Data on LaPd2Sb2 (P4/nmm): biaxial strain in the (100) plane and the resulting density

The aim is to find the biaxial strain in the (100) plane at which the density of LaPd2Sb2 (P4/nmm) reaches 8.821 g/cm³, to within 0.006 g/cm³. The density is calculated with PBEsol in VASP 6.6.1. Calculations are available only at the following settings: -1, -0.5, 0, +0.5 and +1 %.

The first setting tried is 0 %, and the value there is 8.871 g/cm³. The next run uses +1 % and gives 8.822 g/cm³. This choice follows from the value so far being too high, since stretching a crystal usually lowers its density. This value is acceptable, being within the tolerance, and the search concludes with two runs in all.